The task is to find, among 14 crystals that contain magnesium, a crystal with a minimum direct gap of 3.2 eV, within 0.2 eV. Candidates are calculated one at a time with PBE+D3 in GPAW 26.7.0. The crystal structures had been relaxed beforehand with PBE. The candidates and their known mean atomic mass are as follows.

| candidate | structure | mean atomic mass (u) |
|---|---|---|
| BaSrMg4Bi4 | P-3m1 | 115.8 |
| Mg4SiSnO8 | P2/m | 26.6 |
| MgH2 | rutile | 8.8 |
| MgZn3O4 | Cm | 35.6 |
| MgO | rock salt | 20.2 |
| Mg2ZnO3 | Immm | 27.0 |
| MgSO4 | Cmcm | 20.1 |
| Mg2Zn3CdO6 | P3m1 | 37.8 |
| MgZnCdTe3 | P3m1 | 97.5 |
| MgSiP2 | I-42d | 28.6 |
| MgSn3O4 | Cm | 55.6 |
| Mg2AsI | R3m | 62.6 |
| MgZn2CdO4 | Pm | 41.4 |
| MgZnHgTe3 | P3m1 | 112.2 |

Earlier results for crystals that contain magnesium show that a higher mean atomic mass mostly comes with a smaller minimum direct gap. This trend guides the choice of candidates.

First, MgSO4 is calculated. Its minimum direct gap is 5.6 eV.

The value lies above the target, so Mg2AsI, whose mean atomic mass is higher at 62.6 u, is calculated next. It gives 0.6 eV.

From a straight line through the last two results, the target corresponds to a mean atomic mass of about 40.5 u. The nearest candidate left is MgZn2CdO4, with 41.4 u. It gives 0.8 eV.

Since the value falls short of the target, a crystal with a lower mean atomic mass is chosen next. This is MgO, at 20.2 u, which gives 4.5 eV.

Linear estimation from the last two results places the target near a mean atomic mass of 27.6 u. The closest remaining candidate is Mg2ZnO3, at 27.0 u, which gives 3.3 eV.

This lies inside the tolerance, which identifies this crystal as the one sought.